This problem asks for the pressure that brings the volume per atom of SrBiSbO6 (P312) to 13.82 Å³, within 0.10 Å³. Each run is a PBEsol calculation in VASP 6.6.1. Calculations can be carried out only at the following settings: 0, 5, 10, 15 and 20 GPa.

The search begins at 0 GPa, where the result is 15.28 Å³. It is known that pressure lowers the volume per atom. As the value so far is too high, the next setting lies on the side this indicates, and the run at 10 GPa gives 13.80 Å³. This is within the tolerance, and the search ends here. If interpolated between the runs, the setting for exactly 13.82 Å³ is about 9.86 GPa.